## A screen of crystals that contain cadmium by mean nearest-neighbour distance

Our aim was to find a candidate among 12 crystals that contain cadmium with a mean nearest-neighbour distance within 0.030 Å of 2.013 Å. The calculations were done one crystal at a time in MACE 0.3.16 with MACE-MPA-0. The table below lists the mean atomic mass of each candidate, which we already know.

```
candidate     structure  mean atomic mass (u)
ZnCd2TeSe2         P3m1                    96
Cd2SeS             C2/m                    84
Zn3CdSe4          P-43m                    78
TaCd2SbAs4         Pmm2                   103
GdCdHg         P6_3/mmc                   157
Ba2CdOsO6         Fm-3m                    67
Mg2Cd2SiGeO8       Imm2                    36
MgZn2CdTe4         Pmm2                    97
MgZn6CdO8            Cm                    41
MgCd3Se2S2        P-42m                    73
HfCdSb2            P3m1                   134
Mg2ZnCdTe4           Pm                    92
```

Previous results for crystals that contain cadmium suggest that the mean atomic mass and the mean nearest-neighbour distance tend to rise together: a higher mean atomic mass mostly means a larger mean nearest-neighbour distance. We let this guide our choice.

We started with MgZn2CdTe4, which gives 2.737 Å. Since this is too high, the next candidate should have a lower mean atomic mass. We chose Mg2Cd2SiGeO8 (36 u) and got 1.868 Å. A straight line through the last two results puts the target at a mean atomic mass of about 46 u. Of the candidates left, MgZn6CdO8 comes nearest (41 u), and it gives 2.009 Å. Since this is within the tolerance of the target, we can stop here.